### A search among films with (0001) faces that contain nitrogen for a crystal with a given electron affinity

This search looks among 9 films with (0001) faces that contain nitrogen for one whose electron affinity is 3.7 eV within 0.1 eV, calculating candidates one by one with PBE in GPAW 26.7.0.

The table below gives the band gap of each candidate, taken from earlier calculations.

| candidate | crystal structure | film | band gap (eV) |
|---|---|---|---|
| Ge15P2N18(0001) | – | 8 Å, P at the surface | 0.96 |
| Si15As2N18(0001) | – | 7 Å, As at the surface | 1.15 |
| Ge15As2N18(0001) | – | 8 Å, As at the surface | 0.91 |
| Sn3N4(0001) | P6_3/m | 3.5 Å | 1.17 |
| Si15P2N18(0001) | – | 7 Å, P at the surface | 1.46 |
| Ge3N4(0001) | – | 8 Å, N at the surface | 0.69 |
| Ge15Sb2N18(0001) | – | 8 Å, Sb at the surface | 0.70 |
| Si3N4(0001) | – | 7 Å, N at the surface | 1.87 |
| Si15Sb2N18(0001) | – | 7 Å, Sb at the surface | 1.48 |

Among films with (0001) faces that contain nitrogen, a larger band gap has mostly gone with a smaller electron affinity in earlier results, which helped direct the search.

1. For the first candidate, Si15As2N18(0001), the calculation gives 4.2 eV.
2. Since the result lies above the target, we turn to a crystal with a larger band gap, namely Si15Sb2N18(0001) (1.48 eV), which yields 3.7 eV.

The search thus ends with this crystal as the one that was sought.